The search concerns WGe2 (I4/mmm): which biaxial strain in the (100) plane gives a density of 11.70 g/cm³, within 0.01 g/cm³? It is carried out with CHGNet 0.3.0 in the chgnet package. Calculations are possible at -0.5, 0, +0.5 and +1 % and at no other setting.

At 0 %, the first result is 11.76 g/cm³. The value so far is too high. Since stretching a crystal usually lowers its density, +1 % was run next. It gave 11.70 g/cm³. The target of 11.70 g/cm³ is met within the tolerance. The search is complete after two runs.